This section searches 13 crystals of two elements for one with a density of 4.16 g/cm³. A deviation of 0.40 g/cm³ is allowed. Each candidate is calculated separately with PBE in VASP 6.6.1. The mean atomic mass does not need to be calculated. The table lists it for every candidate.

```
candidate,structure,mean atomic mass (u)
LiBr,NiAs type,43.42
Si6Ge,Amm2,34.45
CsTi2,CdI2 type,76.21
Be3Te4,P6_3/m,76.78
AuRu,CsCl type,149.02
Si7Sn,Im-3m,39.41
NaSc,P2_13,33.97
BeTe,P4_2/mnm,68.31
Zn3S5,P-3m1,44.55
W2C3,P-4m2,80.74
VBe3,Cu3Au type,19.49
BaTa3,P6_3/mmc,170.04
Be3S5,P4mm,23.42
```

The choice of candidate follows earlier results. For crystals of two elements, the mean atomic mass and the density mostly rise together.

I started with NaSc. The calculation gives 1.98 g/cm³. The value lies below the target. A crystal with a higher mean atomic mass is therefore next. This is BeTe, at 68.31 u. The result is 4.75 g/cm³. The value lies above the target. A crystal with a lower mean atomic mass is therefore next. This is Zn3S5, at 44.55 u. The result is 3.94 g/cm³. This crystal meets the target. No further candidates need to be checked.